Which of 13 crystals of space group P3m1 has an elastic constant C11 of 389.81 GPa, within 10.00 GPa? To answer this, the elastic constant C11 was calculated one candidate at a time using PET-OMAD-S in UPET 0.3.1. For each of the candidates, the mean nearest-neighbour distance had already been calculated previously, and the values are listed below.

\begin{tabular}{lr}
\hline
candidate & mean nearest-neighbour distance (Å) \\
\hline
Al3Cu3Ir2 & 2.4692 \\
Si3Sn5 & 2.5875 \\
Si5Ge2SnC4 & 1.9814 \\
HfTa2Si3C6 & 1.9597 \\
Si7GeC8 & 1.8926 \\
HfV2SiC4 & 1.9445 \\
Al2GaSbAs2 & 2.4895 \\
TiTaNb2C2 & 2.1576 \\
InCuAu2Sn & 2.6994 \\
HfMoN & 2.1479 \\
AlIn3Sb3P & 2.6652 \\
Al3Ga3Sb2As4 & 2.4878 \\
Cu4Ag2AuSn & 2.5876 \\
\hline
\end{tabular}

Among crystals of space group P3m1, previous results suggest that when the mean nearest-neighbour distance is larger, the elastic constant C11 is mostly lower, so this relation was used to select candidates.

The search begins with Al3Cu3Ir2, for which the calculation gives 235.76 GPa. As this is too low, a crystal with a smaller mean nearest-neighbour distance was needed, so HfMoN (mean nearest-neighbour distance of 2.1479 Å) came next and gave 393.19 GPa. That is within the tolerance, which identifies this crystal as the one being searched for.